# Mean nearest-neighbour distance of Al (fcc) versus pressure: search for a target value

Runs with PBEsol in SIESTA determine at which pressure the mean nearest-neighbour distance of Al (fcc) comes to 2.815 Å, within 0.005 Å. Results can be obtained for 0, 3, 6, 9 and 12 GPa, but not for intermediate or other settings.

The first run, at 0 GPa, gives 2.844 Å. The result so far is too high. The search continues on the side indicated by the fact that pressure usually brings the atoms closer together, with 6 GPa giving 2.785 Å. A straight line through the last two runs reaches the target at about 2.9 GPa. The nearest available setting, 3 GPa, gives 2.813 Å. The result meets the target of 2.815 Å within tolerance, so the search stops here, after three runs.